For Ga2InAsP2 (Imm2), the strain along [100] under uniaxial stress is sought that gives a minimum direct gap of 1.203 eV, with a tolerance of 0.005 eV. All runs use r2SCAN in the unnamed code. Before these calculations, all structures were relaxed with PBEsol. Only the settings -2.4, -1.6, -0.8 and 0 % are available for the calculations.

Starting at 0 %, the calculation yields 1.229 eV. The first run used an end setting of the range and its result was too high, so only settings on one side remain. The next is -0.8 %, which gives 1.204 eV. That lies within the tolerance, and no further runs are needed.